Calculations with PBE in the unnamed code determine the biaxial strain in the plane normal to [001] at which KMgF3 (cubic perovskite) has a minimum direct gap of 7.27 eV, to within 0.02 eV. The available settings are limited to 0, +0.6, +1.2, +1.8 and +3 %.

At +0.6 % the result is 7.22 eV. Since the value is too low and a single run gives no direction, the next run is at 0 %. Result: 7.28 eV. The target is 7.27 eV, and this result is within tolerance. The search ends after two runs.